**Screening crystals that contain oxygen by minimum direct gap**

The question: which of 11 crystals that contain oxygen has a minimum direct gap of 2.0 eV, within 0.1 eV? We calculate the minimum direct gap with mBJ in VASP, one candidate at a time. For the structures, we relied on a prior relaxation with rev-vdW-DF2.

We start from the known mean atomic mass of each candidate:

```
candidate,structure,mean atomic mass (u)
CdSnO2,Cm,65.8
ZnSnO2,P2_1/m,54.0
MgSnO2,P2_1/m,43.8
CdSnO2,P2_1/m,65.8
GeSnO2,Pma2,55.8
GeSnO2,P4mm,55.8
Zn3CO,R32,44.8
GeSnO2,P2_1/m,55.8
CdSnO2,P4/nmm,65.8
Ge3SO6,P2_1/m,34.6
ZnGeO2,Cmc2_1,42.5
```

Among crystals that contain oxygen, a higher mean atomic mass mostly goes with a smaller minimum direct gap, according to earlier results. That helps us pick the next candidate. Our first calculation, for ZnSnO2, gives 2.2 eV. Too high, so we move to a higher mean atomic mass and try GeSnO2 (Pma2) (55.8 u), which gives 2.8 eV. Contrary to the tendency, the result for GeSnO2 (Pma2) moves away from the target. Other factors besides the mean atomic mass matter, and we go on. Since the result is above the target, we pick CdSnO2 (Cm), with a higher mean atomic mass of 65.8 u. Result: 2.0 eV. This crystal meets the target, and we stop after three runs.